The task is to find the biaxial strain in the (11-20) plane at which FeCO3 (R-3c) has a strain normal to the plane of 1.08 %, to within 0.20 %. Calculations with PBEsol, run in the unnamed plane-wave code, are used for this. For this question, the available settings are -2, -1, +1 and +2 % only.

We begin at +2 %, which yields −1.70 %.
The value so far is too low. Since a crystal that is stretched in a plane usually gets thinner across it, the next setting is −1 %, which gives 0.95 %.
The target is reached within the tolerance after two runs, and the search ends here.